## Locating the strain along [100] under uniaxial stress that yields the required mean nearest-neighbour distance in BaSrRu2O6 (Amm2)

The mean nearest-neighbour distance of BaSrRu2O6 (Amm2) is calculated at several values of strain along [100] under uniaxial stress with SevenNet-0 in SevenNet, until it reaches 2.145 Å to within 0.001 Å. Runs can be carried out at 0, +0.5, +1 and +1.5 %, and nowhere in between.

Starting at +1 %, the result is 2.148 Å. At this stage the result is too high. It is known that stretching a crystal usually moves its atoms apart, so the search moved to 0 %, which gave 2.142 Å. A straight line through the last two runs reaches the target at about +0.50 %. The nearest available setting is +0.5 %, which gives 2.145 Å. The target is met at +0.5 %, where the value is 2.145 Å. The search took three runs.